# Screening of crystals that contain selenium for a given mean nearest-neighbour distance

Objective: a mean nearest-neighbour distance of 3.1476 Å ± 0.0300 Å among 11 crystals that contain selenium. Method: PET-MAD-S 1.6 in UPET, one candidate per run.

The mean atomic mass is already known for all candidates and is listed as follows.

| candidate | structure | mean atomic mass (u) |
|---|---|---|
| Pb2TeSe | Pm | 155.24 |
| BaPd2SeC | P4mm | 88.23 |
| Ba2SrSeO6 | Fm-3m | 53.72 |
| InCuSeS | P3m1 | 72.35 |
| Mg4TeSe3 | Cm | 57.72 |
| SrSnSe2 | Imma | 91.07 |
| SrPSe3 | P2_1/c | 71.10 |
| ZnHg2TeSe2 | Immm | 125.35 |
| Tl3AsSe3 | R3m | 132.14 |
| MgCd3Se4 | P-43m | 84.68 |
| Sn2Pb2Te3Se | C2/m | 139.20 |

Guiding rule, from earlier results for crystals that contain selenium: the mean atomic mass and the mean nearest-neighbour distance mostly rise together, so a higher mean atomic mass points to a larger mean nearest-neighbour distance. The first candidate is BaPd2SeC. Its mean nearest-neighbour distance comes out as 2.4825 Å. The value falls short of the target. Next is Pb2TeSe, which has a higher mean atomic mass (155.24 u). Result: 3.1226 Å. The value agrees with 3.1476 Å within tolerance, which identifies this crystal as the one being searched for.